A target density of states near the Fermi level among crystals that contain gallium

We now seek, among 11 crystals that contain gallium, a crystal with a density of states near the Fermi level of 0.12 states/eV per atom, allowing 0.01 states/eV per atom. The density of states near the Fermi level is obtained with PBE+D3(BJ) in CP2K for one candidate after another. The geometry of each crystal comes from an earlier relaxation with PBE, which is a different method from the one used here. The mean atomic mass is already known for all candidates. It is listed in the following table.

| candidate | structure | mean atomic mass (u) |
|---|---|---|
| AlGaSbN | Cm | 58.1 |
| Ga2In2SbN3 | Pm | 66.6 |
| GaInAsN | R3m | 68.4 |
| Na2Ga2SeS3 | Pm | 45.1 |
| Ga2Au2SeS3 | Pm | 88.6 |
| Ga2Sb3AsP4 | R3m | 70.4 |
| LaGaSe3 | cubic perovskite | 89.1 |
| Ga3AsN2 | I-4m2 | 52.0 |
| Ga2AsN | P3m1 | 57.1 |
| AlGaAsN | Pmm2 | 46.4 |
| GaInAsN | P3m1 | 68.4 |

Among crystals that contain gallium, a higher mean atomic mass has mostly gone together with a higher density of states near the Fermi level in earlier results, and the search makes use of this.

1. We begin with LaGaSe3 and obtain 0.33 states/eV per atom.
2. To bring the value down, we move to a lower mean atomic mass and take AlGaAsN, at 46.4 u. The calculation gives 0.16 states/eV per atom.
3. Since the value is too high, the next candidate is Na2Ga2SeS3, with a lower mean atomic mass of 45.1 u. Its result is 0.12 states/eV per atom.

The result meets the target of 0.12 states/eV per atom within the tolerance, and this crystal is the one sought.